Calculations in GPAW 26.7.0 with WC give the band gap of one candidate at a time. The search covers 11 crystals of three elements. The target is 0.98 eV, within 0.09 eV. Earlier calculations give the formation energy of each candidate. The table lists them.

| candidate | formation energy (eV/atom) |
|---|---|
| LuTaO4 (I-4m2) | −3.211 |
| ScSbO4 (Cmmm) | −2.407 |
| Ti2CuW (P4/mmm) | −0.076 |
| Si5GeC6 (P31m) | −0.149 |
| Al3SbAs2 (P3m1) | −0.318 |
| WSiC2 (P3m1) | 0.289 |
| ZrCoBi (half-Heusler) | −0.523 |
| K2PtSi2 (P-3m1) | 0.055 |
| ZnAl2S4 (spinel) | −1.090 |
| K4Br2O (I4/mmm) | −1.532 |
| Al2TeC (I-42d) | −0.171 |

A rule from earlier results applies to crystals of three elements. Those with a higher formation energy mostly have a smaller band gap. So the formation energy guides the choice.

We start with K2PtSi2. The result is 0.00 eV. This falls short. A lower formation energy should help, so ZnAl2S4 is tried. Its formation energy is −1.090 eV/atom, its result 2.37 eV. Linear estimate: formation energy near −0.418 eV/atom. Of the remaining crystals, Al3SbAs2 is closest (−0.318 eV/atom). The calculation gives 0.69 eV. Draw a straight line through the last two results. It reaches the target near a formation energy of −0.451 eV/atom. The closest remaining candidate is ZrCoBi (−0.523 eV/atom), which gives 1.01 eV. Close enough. This is the crystal with a result near 0.98 eV, and no more candidates are needed.